This search looks for the share of Ga replaced by Al at which the entropy at 298 K of GaSb (zinc blende) hits 34.22 J/(K·mol of atoms) to within 0.30 J/(K·mol of atoms), using PET-OMAD-S as implemented in UPET. The setup allows runs at 0, 25, 50, 75 and 100 % and at nothing in between.

We start at 100 % and get 32.56 J/(K·mol of atoms). With the first run at an end of the range and its value too low, there is just one side left to search. Next in line is 50 %, giving 35.92 J/(K·mol of atoms). Drawing a straight line through the last two points puts the target near 75 %. So we go to 75 %, which gives 34.21 J/(K·mol of atoms). The result lies within the tolerance, and we stop the search at this point.